**On the strain along [0001] under uniaxial stress required for a given minimum direct gap of BaSrBrN (R3m)**

At which strain along [0001] under uniaxial stress does the minimum direct gap of BaSrBrN (R3m) come to 1.955 eV, within 0.007 eV? Calculations with LAK, carried out in VASP 6.6.1, are used to answer this. Before these calculations, the structures were relaxed with PBEsol. The settings for which runs can be made are limited to -1.2, 0, +1.2 and +2.4 %. Values between or beyond these cannot be calculated.

At 0 %, the first calculation yields 1.852 eV. The result lies below the target, and one run alone does not indicate the direction of change. A second run at +1.2 % gives 1.902 eV. A linear estimate from the last two results places the target at about +2.5 %. The closest setting available, +2.4 %, gives 1.950 eV. The result agrees with the target of 1.955 eV within the tolerance, so the search is complete after three runs.